Which of 12 crystals that contain beryllium has a Debye temperature of 196.18 K, within 10.00 K? We calculate the Debye temperature with PET-MAD-S 1.6 in UPET, one candidate at a time. We know the mean nearest-neighbour distance of each candidate from earlier calculations, and the table shows these values.

| candidate | structure | mean nearest-neighbour distance (Å) |
|---|---|---|
| BeGeAs2 | I-42d | 2.31 |
| Mg2BeCd4Se7 | R3m | 2.53 |
| Be2Cd4Te5Se | Pmm2 | 2.62 |
| BeCd3SeS3 | P3m1 | 2.41 |
| BeInAs | P6_3/mmc | 2.58 |
| BeCd4Te5 | R3m | 2.72 |
| Be5TeS4 | I-4m2 | 2.15 |
| BeHgS2 | P3m1 | 2.20 |
| BeGeAsP | I2_12_12_1 | 2.25 |
| Be4CdSe2S3 | R3m | 2.16 |
| MgBeHg2Te4 | P3m1 | 2.68 |
| Li2Be2SbAs | P-6m2 | 2.50 |

Among crystals that contain beryllium, a larger mean nearest-neighbour distance mostly goes with a lower Debye temperature, as earlier results show. The search uses this to choose its candidates.

1. Starting with Mg2BeCd4Se7, we find a Debye temperature of 214.51 K.
2. The result lies above the target. We therefore turn to BeInAs, whose mean nearest-neighbour distance of 2.58 Å is larger, and obtain 212.96 K.
3. Since the value is too high, we choose Be2Cd4Te5Se, with a larger mean nearest-neighbour distance of 2.62 Å. The calculation gives 201.91 K.

With this result, the search has found the crystal it needs.